Calculations (PET-MAD-S 1.6+D3(BJ), UPET 0.3.1) are used to find at which strain along [11-20] under uniaxial stress the volume per atom of Si6GeC5 (P31m) equals 11.54 Å³, to within 0.02 Å³. The available settings are limited to -3, -1.5, 0, +1.5 and +3 %.

At +3 %, 11.85 Å³ is obtained. The value so far is too high. Since stretching a crystal usually gives it more volume, the next setting was taken on the side this indicates: 0 %, which gave 11.61 Å³.

The linear estimate is about -0.9 %. Nearest setting: -1.5 %. Result: 11.50 Å³. Neither -1.5 % nor 0 % gives a result within the tolerance, although the target of 11.54 Å³ lies between their results and no setting exists between the two. Closest result: 11.50 Å³, for -1.5 %. The target would be reached at about -1.0 % on a straight line between the two results.